For 10 crystals that contain germanium, the task is to find one whose minimum optical phonon frequency equals 95 cm⁻¹ within 3 cm⁻¹, by calculating the minimum optical phonon frequency of single candidates in tblite 0.8.0 with GFN1-xTB.

For each candidate, the volume per atom has been obtained in earlier calculations. These values are listed here.

```
candidate         volume per atom (Å³)
Ge4Sn (I-4m2)                     25.8
Si5Ge6Sn (Pm)                     23.8
ZrSi4GeN8 (R3m)                    9.7
TaSi3Ge4 (P-43m)                  22.9
Si7Ge (Cmm2)                      23.4
SiGe (Ama2)                       23.1
Si3Ge7 (Cm)                       23.6
Ge7C5 (R3)                        14.5
Si5Ge6Sn (P3m1)                   23.9
SiGeSn2 (P3m1)                    27.6
```

Earlier results for crystals that contain germanium show that those with a larger volume per atom mostly have a lower minimum optical phonon frequency. This is used to guide the choice of candidates.

Starting with ZrSi4GeN8, a value of 157 cm⁻¹ was obtained. Since the value was above the target, Ge7C5 was tried next, with a larger volume per atom of 14.5 Å³. The result was 94 cm⁻¹. This crystal reproduces 95 cm⁻¹ within the tolerance and is therefore the one that was looked for.